Using PBEsol in the unnamed plane-wave code, we searched among 9 crystals of space group Pmm2 that contain oxygen for one whose Young's modulus is 111 GPa, allowing a deviation of 3 GPa, and calculated the candidates one by one.

Earlier calculations have already given the formation energy for every candidate, and these values are collected in the following table.

```
candidate   formation energy (eV/atom)
Zn3CdO4                         -1.333
CaZrTiPbO6                      -2.837
CaTi2PbO6                       -2.797
Ca2In2O5                        -2.124
MgTi2PbO6                       -2.595
SrZrTiPbO6                      -2.868
ZrTi2Pb3O9                      -2.423
BaZr2SnO6                       -2.933
BaSrHfTiO6                      -3.314
```

Since earlier work on crystals of space group Pmm2 that contain oxygen found that a higher formation energy usually accompanies a lower Young's modulus, the candidates were chosen with this in mind. A first calculation, for Zn3CdO4, yielded a Young's modulus of 89 GPa. That was lower than wanted, so the search continued with Ca2In2O5, which has a lower formation energy at -2.124 eV/atom. Its result was 87 GPa. Against our expectation, Ca2In2O5 took us further from the target, which shows that the formation energy is not the only factor involved. The search went on nonetheless. As that fell short of the target, ZrTi2Pb3O9 followed, a crystal with a lower formation energy (-2.423 eV/atom), and it gave 110 GPa. That matches the target of 111 GPa, and the search was complete.